Tuning the mean nearest-neighbour distance of ZrHf2S6 (P-3m1) by shear strain between [11-20] and [1-100]

This search aimed to find the shear strain between [11-20] and [1-100] that brings the mean nearest-neighbour distance of ZrHf2S6 (P-3m1) to 2.5367 Å, within 0.0005 Å. All runs used CHGNet 0.3.0+D3(BJ) in the chgnet package. Runs were only possible at 0, +1.5, +3 and +4.5 %.

At 0 %, the first calculation gave 2.5445 Å. After the first run at the end of the range gave too high a value, the only settings left were on one side of it. We ran +1.5 % next. The result was 2.5415 Å. Following a straight line through the last two points, the target should be reached near +3.9 %. We used +4.5 %, the nearest available setting, and obtained 2.5343 Å. Drawing a straight line through the last two results put the target near +3.5 %. The closest setting we could use was +3 %. It gave 2.5366 Å. That result met the target of 2.5367 Å, and no further runs were made.